Screening crystals of three elements by effective electron mass

The target is an effective electron mass of 0.95 mₑ with a tolerance of 0.03 mₑ, among 10 crystals of three elements. Calculations use r2SCAN in GPAW, one candidate at a time. The band gap of every candidate is known from earlier calculations and listed below.

```
candidate,structure,band gap (eV)
Ca3ZnO4,Pm-3m,1.7
CaCd2P2,P-3m1,1.3
Na3AlP2,Ibam,1.9
WPbO4,P2_13,4.8
Zn3CdO4,Amm2,0.7
TiSiC2,Pmc2_1,0.8
Ba3WO6,R-3,3.4
Li2PdH4,I4/mmm,1.7
Li6SbAs,P4/mmm,1.2
HfSiO4,P-4m2,3.2
```

Among crystals of three elements, a larger band gap has mostly gone with a larger effective electron mass in earlier results, and the search uses this.

Ca3ZnO4 is calculated first and gives 0.24 mₑ.

The result lies below the target. A crystal with a larger band gap comes next, Ba3WO6 (3.4 eV), and gives 0.96 mₑ.

This is the crystal the search was looking for. It took two runs.